This study searches among 16 crystals of space group I4mm that contain chlorine for one with a band gap of 3.954 eV, to within 0.200 eV, calculating candidates one by one with PBE in VASP 6.6.1.

Earlier calculations provide the volume per atom for every candidate. These values are collected in the following table.

<table>
<tr><th>candidate</th><th>volume per atom (Å³)</th></tr>
<tr><td>In4Tl4IBr4Cl3</td><td>33.2</td></tr>
<tr><td>K2OsBrCl5</td><td>28.5</td></tr>
<tr><td>La3LuCl4O4</td><td>19.2</td></tr>
<tr><td>BaCu2PCl</td><td>24.8</td></tr>
<tr><td>Ba3SrCl4F4</td><td>23.1</td></tr>
<tr><td>La3ScCl4O4</td><td>19.1</td></tr>
<tr><td>In4Tl4I3Br4Cl</td><td>35.6</td></tr>
<tr><td>Rb2HfI5Cl</td><td>44.2</td></tr>
<tr><td>BaSr3Cl4F4</td><td>21.4</td></tr>
<tr><td>La3YCl4O4</td><td>19.3</td></tr>
<tr><td>Cs2SnI5Cl</td><td>46.9</td></tr>
<tr><td>Sr4H4BrCl3</td><td>20.6</td></tr>
<tr><td>Cs2InBiBr5Cl</td><td>42.0</td></tr>
<tr><td>Na4MgTe2BrCl</td><td>27.4</td></tr>
<tr><td>Cs2InBiBrCl5</td><td>39.0</td></tr>
<tr><td>Cs2SnICl5</td><td>37.2</td></tr>
</table>

Earlier results for crystals of space group I4mm that contain chlorine show that those with a larger volume per atom mostly have a smaller band gap. This trend guides the choice of the next candidate.

Starting with Na4MgTe2BrCl, we obtain 0.585 eV. As the result falls short of the target, we turn to a crystal with a smaller volume per atom, namely La3LuCl4O4 (19.2 Å³), which yields 4.179 eV. Joining the last two results with a straight line points to a volume per atom of about 19.7 Å³. Among those still untried, La3YCl4O4 (19.3 Å³) is nearest, and its result is 4.200 eV. Against the rule of thumb, La3YCl4O4 gave a value further from the target. The volume per atom alone does not decide the outcome, and the search goes on. To bring the value down toward the target, we move to a larger volume per atom with Sr4H4BrCl3, whose volume per atom is 20.6 Å³. Its result is 4.080 eV. This is the crystal the search was looking for, so no further candidates need to be checked.